# Finding the strain along [010] under uniaxial stress that gives Ga (Cmce) the Fermi velocity we want

Suppose we want the Fermi velocity of Ga (Cmce) to be 7.42 ×10⁵ m/s, give or take 0.02 ×10⁵ m/s. What strain along [010] under uniaxial stress is needed? Calculations with PW91, using VASP, will tell us. Note for beginners: the structures were not relaxed with the same method. That step was done beforehand with PBEsol. Each calculation has to use one of the settings listed here: -2.4, -1.6, -0.8 and 0 %.

Starting at -1.6 %, we obtain 7.36 ×10⁵ m/s. This is below the target. To see which way to move, we need a second run, so we try -2.4 % and get 7.33 ×10⁵ m/s. If we draw a straight line through the last two results, it meets the target at roughly 0.00 %. We therefore run at 0 %, the closest available setting, and get 7.58 ×10⁵ m/s. Because the target sits between the results at -1.6 % and 0 %, we run at -0.8 % next. The result is 7.46 ×10⁵ m/s. The search stops here without a setting that works. For -1.6 % and -0.8 %, which sit side by side among the available settings, the results lie either side of 7.42 ×10⁵ m/s but both fall outside the tolerance. The better of the two is -0.8 %, at 7.46 ×10⁵ m/s. A straight line between them crosses the target at about -1.12 %.